The task was to set the pressure so that NiSb (NiAs type) had a minimum optical phonon frequency of 166.8 cm⁻¹, within 2.0 cm⁻¹. Calculations with PBEsol in Quantum ESPRESSO 7.5 answered it. The answer had to come from runs at 0, 5, 10, 15 and 20 GPa. Those were the only settings allowed.

We started at 0 GPa. The result was 134.6 cm⁻¹. The first run had used the setting at one end of the range. Its result was too low. Only settings on one side were left. The next was 5 GPa. It gave 147.8 cm⁻¹. Fitting a straight line to the last two points gave about 12.2 GPa. At 10 GPa, the nearest available setting, the value was 158.7 cm⁻¹. The linear estimate from the last two runs was about 13.7 GPa. The nearest setting we could use was 15 GPa. There the value was 167.6 cm⁻¹. This was within the tolerance. The search stopped.